This search asks at which biaxial strain in its plane SnSb2Te4 (single layer) reaches a mean nearest-neighbour distance of 3.046 Å, within 0.002 Å. The unnamed code with r2SCAN supplies the values. The available runs use -1.5, 0, +1.5 and +3 %, and nothing lies in between.

A first run at 0 % returns 3.062 Å. So far the value is too high. We know that stretching a crystal usually moves its atoms apart. This points to −1.5 % as the next setting, and it yields 3.046 Å. This lies within the tolerance, so the search stops after two runs.